# Selection of a crystal by Debye temperature from crystals of space group P4/mmm that contain sulfur

Which of 10 crystals of space group P4/mmm that contain sulfur has a Debye temperature of 168.71 K, within 6.00 K? The Debye temperature is calculated with PET-OMat-S in UPET, one candidate at a time. For each candidate, the mean atomic mass is known in advance. The table lists it.

| candidate | mean atomic mass (u) |
|---|---|
| Al2TeS | 53 |
| PbSnS2 | 98 |
| Pb4TeSe2S | 143 |
| Hg4Te2SeS | 146 |
| LaVSO2 | 51 |
| Ba2SeS | 96 |
| Cd4Te2SeS | 102 |
| NaSmS2 | 59 |
| MgPbS2 | 74 |
| Sn2TeS | 99 |

Among crystals of space group P4/mmm that contain sulfur, a higher mean atomic mass has mostly gone with a lower Debye temperature in earlier results. The search uses this as a guide.

The search starts with Al2TeS, which gives 303.72 K. Since the value is above the target, the search moves to a higher mean atomic mass. Cd4Te2SeS, at 102 u, yields 221.17 K. A straight line through the two latest results gives a mean atomic mass of about 133 u. Pb4TeSe2S comes nearest with 143 u, and its result is 171.19 K. This matches 168.71 K within the tolerance. The search ends here.